### Finding the pressure that gives SiGeO4 (P6_3mc) the wanted density

The question is at which pressure the density of SiGeO4 (P6_3mc) reaches 2.60 g/cm³, within 0.02 g/cm³. We answer it with rigid-ion Morse calculations in LAMMPS 22 Jul 2025. We can only run the calculation at a fixed set of settings, namely 0, 5, 10 and 20 GPa.

So first we try 0 GPa. That gives 2.42 g/cm³.

The value so far is too low. We know that pressure raises the density, so the next setting should lie on the side that corrects this. That points to 10 GPa, which gives 2.59 g/cm³. So the result falls within the tolerance, and the search is finished after two runs.